Problem: for SnO2 (rutile), which share of Sn replaced by Zr brings the effective electron mass to 0.17 mₑ within 0.02 mₑ? Each trial is a PBEsol calculation in VASP. Only the settings 0, 25, 50 and 75 % can be used for runs.

At 75 %, the first run gives 0.60 mₑ.
Result of the first run: too high, at the end of the range. Hence the search continues on the one remaining side, with 25 %, which gives 0.27 mₑ.
Drawing a straight line through the last two points puts the target near 10 %. We run the nearest setting, 0 %, and get 0.18 mₑ.
The result meets the target 0.17 mₑ within the tolerance, so no further run is needed.